**Searching crystals of space group C2 for a target minimum direct gap**

The question is which of 13 crystals of space group C2 comes within 0.09 eV of a minimum direct gap of 3.79 eV. Calculations with WC in GPAW 26.7.0 check one candidate at a time. The crystal structures come from an earlier relaxation with PBE. The mean atomic mass of every candidate is already known:

| candidate | mean atomic mass (u) |
|---|---|
| Si2SnO6 | 30.10 |
| LiTaNbAgO6 | 48.47 |
| KLiTaNbO6 | 41.59 |
| CdSi2SnO7 | 36.30 |
| SnSiO4 | 35.13 |
| TiSi2O6 | 22.23 |
| Si2GeO6 | 24.98 |
| Si3SnO8 | 27.58 |
| Si3GeO8 | 23.74 |
| NaLiTaNbO6 | 39.98 |
| TiSi3O8 | 21.68 |
| LaTa2AlSe8 | 96.63 |
| ZrSiO4 | 30.55 |

The choice follows a trend seen in earlier results for crystals of space group C2. Those with a higher mean atomic mass mostly have a smaller minimum direct gap.

The first candidate is Si3GeO8, with a minimum direct gap of 4.69 eV. That is too high, so the next candidate has a higher mean atomic mass: NaLiTaNbO6, at 39.98 u. It gives 3.90 eV. A linear estimate points to a mean atomic mass of roughly 42.24 u. The closest remaining candidate is KLiTaNbO6, with 41.59 u. It yields 3.77 eV. This is the crystal sought. The search takes three runs in all.